Using r2SCAN in the unnamed code, we calculate the minimum direct gap of 9 crystals that contain selenium one after another until one reaches 2.517 eV within 0.070 eV.

We collect the formation energy of the candidates, taken from earlier calculations, in the following table.

```
candidate   structure  formation energy (eV/atom)
PtSnSe4          Imma                       -0.45
Zr4Se7S            C2                       -1.27
Zn3CdSeS3         R3m                       -0.90
BiSbSe4          Cmcm                       -0.08
Ca2CdSe2F2      P-4m2                       -2.66
Mg2PbTe2Se         Cm                       -0.88
MgAl4As4Se        R3m                       -0.77
Zn4SeS3          Pmm2                       -0.95
Zn2TeSe         P-4m2                       -0.68
```

In earlier results for crystals that contain selenium, the minimum direct gap is mostly smaller where the formation energy is higher. This guides which candidate we examine next.

A first calculation for Zr4Se7S gives 1.913 eV. To bring the value up, we select Ca2CdSe2F2, whose formation energy of -2.66 eV/atom is lower, and obtain 2.537 eV. This crystal therefore matches the target of 2.517 eV, and the search stops after two runs.